Density of states near the Fermi level across crystals of space group R-3m that contain sulfur

The question is which of 11 crystals of space group R-3m that contain sulfur has a density of states near the Fermi level of 0.344 states/eV per atom, within 0.020 states/eV per atom. I calculated the density of states near the Fermi level for one candidate at a time, with PBEsol in VASP 6.6.1. Here is the mean nearest-neighbour distance of each candidate, taken from earlier calculations.

```
candidate   mean nearest-neighbour distance (Å)
Hf2Ni3S2                                 2.3406
MnCoS2                                   2.3468
HgSnS2                                   2.7913
Cd5TeSe2S2                               2.7783
Sc2GeS                                   2.6441
Fe2Ni3S2                                 2.2191
CuSbS2                                   2.5768
Sc2Ni3S2                                 2.2969
Ag2SeS                                   2.6238
Zn5TeS4                                  2.5186
ZrSnS2                                   2.7262
```

The choice was guided by earlier results for crystals of space group R-3m that contain sulfur. In those, a larger mean nearest-neighbour distance mostly came with a lower density of states near the Fermi level. I started with Fe2Ni3S2, which gives 1.084 states/eV per atom. That is too high. So the next candidate has a larger mean nearest-neighbour distance: ZrSnS2, at 2.7262 Å. It gives 0.562 states/eV per atom. Too high, so I picked HgSnS2, whose mean nearest-neighbour distance is larger at 2.7913 Å. Its result is 0.356 states/eV per atom. That settles it, after three runs in total.